At which biaxial strain in the (001) plane does the density of Ge (diamond) come to 4.99 g/cm³, within 0.01 g/cm³? We answer this with calculations using PW91 in GPAW. Calculations were possible only at -1.5, -0.75, 0, +0.75 and +1.5 %.

The search begins at 0 %, with a result of 5.05 g/cm³.

The value so far is too high. Since stretching a crystal usually lowers its density, the next setting should lie on the side that corrects this, so we try +0.75 %, which gives 5.00 g/cm³. That is close enough to the target of 4.99 g/cm³, and the search stops after two runs.